For CoNi2Pd3Si3 (I-4m2), the pressure is sought that yields a density of 7.640 g/cm³, with a tolerance of 0.030 g/cm³. Answers are obtained from PET-OMat-S calculations carried out with UPET. The set of settings at which runs were possible comprises 0, 3, 6 and 12 GPa and no others.

The first run, at 0 GPa, gives 7.359 g/cm³. The current value is too low. As pressure raises the density, the appropriate next setting is 3 GPa, for which the calculation returned 7.492 g/cm³. A linear estimate from the last two runs gives about 6.3 GPa. The nearest setting that can be used is 6 GPa, yielding 7.620 g/cm³. This falls within the tolerance, and the search is accordingly concluded.

All runs described above are collected in the table below, in chronological order.

| pressure (GPa) | density (g/cm³) |
|---|---|
| 0 | 7.359 |
| 3 | 7.492 |
| 6 | 7.620 |